# A target substitution energy among silicon-doped crystals

The runs below search 12 silicon-doped crystals for one with a substitution energy of 5.2 eV, within 0.3 eV. Candidates are taken in turn, and each is calculated with PBE in VASP. Values of the change in volume per atom for all candidates, taken from earlier calculations, appear in the following table.

| candidate | crystal structure | defect | change in volume (%) |
|---|---|---|---|
| Ge7C | P-43m | Si-doped, cell of 32 atoms | 3.0 |
| SnAs | rock salt | Si-doped, cell of 32 atoms | -0.6 |
| Cu3AsSe4 | I-42m | Si-doped, cell of 32 atoms | -1.4 |
| AlIn5As4P2 | Pm | Si-doped, cell of 24 atoms | -0.4 |
| ScN | I4/mmm | Si-doped, −3% biaxial strain in the (001) plane, cell of 32 atoms | 2.4 |
| In2Ge2O7 | C2/m | Si-doped, cell of 33 atoms | -4.1 |
| Sc2InN3 | P-3m1 | Si-doped, cell of 24 atoms | 6.7 |
| AlIn5Sb4As2 | P3m1 | Si-doped, cell of 48 atoms | -1.2 |
| NbN | I4_1md | Si-doped, cell of 36 atoms | 3.0 |
| YCuAs2 | P4/nmm | Si-doped, cell of 32 atoms | -0.3 |
| Zn2GeSnO6 | R3 | Si-doped, cell of 40 atoms | -1.4 |
| Al6Sb3As2P | P3m1 | Si-doped, cell of 48 atoms | -1.3 |

The choice of candidates followed a trend seen in earlier results for silicon-doped crystals, where a larger change in volume per atom mostly comes with a higher substitution energy.

For Si-doped Cu3AsSe4, the first crystal tried, the result is -1.1 eV. Being below the target, this calls for a larger change in volume per atom. The next candidate is therefore Si-doped Ge7C, whose change in volume per atom of 3.0 % leads to -2.6 eV. With Si-doped Ge7C, the result moved the wrong way despite the rule of thumb, so other factors besides the change in volume per atom play a part. The search is continued. Since the value lies below the target, the search moves to a larger change in volume per atom and takes Si-doped Sc2InN3 (6.7 %), which yields 5.3 eV. This crystal is therefore the one the search was looking for, found after three runs.